AlCu (C2/m): share of Al replaced by Sn required for a given lattice parameter c

The aim was to find the share of Al replaced by Sn at which the lattice parameter c of AlCu (C2/m) reached 6.8914 Å, within 0.0050 Å. This was determined by calculations with PBEsol in the unnamed code. Only the settings 0, 6.67, 10 and 20 % were open to calculation.

The first run, at 20 %, gave 7.0093 Å.

At the outermost setting, the first run had returned a value above the target. The search continued on the one remaining side with 10 %, which gave 6.9054 Å.

Since the previous step had not gone far enough, the next run went on to 0 %. It gave 6.8334 Å.

From the last two runs, a linear estimate placed the target at roughly 8.1 %. The nearest setting available was 6.67 %, which gave 6.8925 Å.

This met the tolerance, and the search stopped after four runs.